Among 9 crystals of space group Imm2, we search for one with a maximum zone-centre phonon frequency without LO shift of 329.3 cm⁻¹, within 10.0 cm⁻¹. Candidates are calculated one at a time with PET-OMat-S+D3(BJ) in UPET. The volume per atom of each candidate is known from earlier calculations:

| candidate | volume per atom (Å³) |
|---|---|
| AlIn2Sb3 | 32.91 |
| Al5B2P7 | 17.42 |
| In5AsP4 | 26.14 |
| AlGa2Sb2As | 26.78 |
| Zr3Ge3N8 | 12.19 |
| Ga3SbAsP | 23.84 |
| YScGaN3 | 11.87 |
| Ga5AsP4 | 20.69 |
| Al4GaAs5 | 22.81 |

Among crystals of space group Imm2, a larger volume per atom has mostly gone with a lower maximum zone-centre phonon frequency without LO shift in earlier results. The search uses this as a guide.

The search begins with Zr3Ge3N8, at 846.2 cm⁻¹. The value is above the target. A candidate with a larger volume per atom, AlIn2Sb3 at 32.91 Å³, gives 300.5 cm⁻¹. Since the value falls short of the target, In5AsP4 follows, with a smaller volume per atom (26.14 Å³) and a result of 331.3 cm⁻¹. With the target of 329.3 cm⁻¹ met within tolerance, this crystal ends the search. In total, three runs were made.